**Looking through crystals of space group P-4m2 that contain oxygen for a set value of effective electron mass**

We are looking for a crystal with an effective electron mass of 0.176 mₑ, give or take 0.030 mₑ, among 9 crystals of space group P-4m2 that contain oxygen. Each candidate is calculated in turn with PBE, using CP2K. For each candidate, the minimum direct gap from previous calculations is listed below.

```
candidate,minimum direct gap (eV)
CaZn5O6,1.0
MgZn5O6,0.9
ZrHfO4,4.4
Zn5CdO6,0.3
ZrTa2GeO8,1.0
ZrHfGe2O8,0.9
Zr3HfO8,4.1
Zr2HfSnO8,2.3
MgZnO2,1.7
```

Among crystals of space group P-4m2 that contain oxygen, a larger minimum direct gap has mostly gone with a larger effective electron mass in earlier results. The search uses this as a guide.

The first candidate is Zr2HfSnO8, and its effective electron mass comes out as 0.446 mₑ. Since that is too high, CaZn5O6 is run next for its smaller minimum direct gap (1.0 eV). It gives 0.203 mₑ. This crystal is the one sought, and the search ends.